Calculations with PBEsol+D3(BJ) in VASP are used to determine the biaxial strain in the (11-20) plane at which the band gap of ZnSiN2 (R3m) equals 0.54 eV, within 0.02 eV. The geometries used here had been relaxed with PBEsol. Runs can be performed at 0, +1.5, +3 and +4.5 %, and at no other setting.

At 0 %, the first run yields 0.70 eV. The first run used the extreme setting at one end of the available range, and its value was already too high. Only settings on one side of it could therefore bring the value down, and the next run used +3 %, which gave 0.37 eV. Linear estimation from the last two runs places the target near +1.5 %. The closest available setting, +1.5 %, gives 0.54 eV. The result agrees with the target of 0.54 eV within the tolerance, so no further runs were made.